## Biaxial strain in the (001) plane and the minimum direct gap of W2Mo2SeS7 (Pm)

The task is to find the biaxial strain in the (001) plane at which the minimum direct gap of W2Mo2SeS7 (Pm) reaches 1.20 eV, within 0.01 eV. PBE+D3(BJ) calculations in VASP 6.6.1 provide the answer. The setup permits calculations at -2.4, -1.6, -0.8 and 0 % and at no other settings.

At 0 %, the first run yields 1.32 eV. The search opens at the extreme end of the range, and the result there is too high. That leaves settings on one side only. We run -1.6 % next and obtain 1.22 eV. Progress is in the right direction but insufficient, so we push on to -2.4 %. This gives 1.17 eV. This search ends without a qualifying setting. The neighbouring settings -2.4 % and -1.6 % bracket the target of 1.20 eV, and neither falls within the tolerance. The closest result belongs to -1.6 %, at 1.22 eV. Linear interpolation between the two results gives about -1.92 % for the target.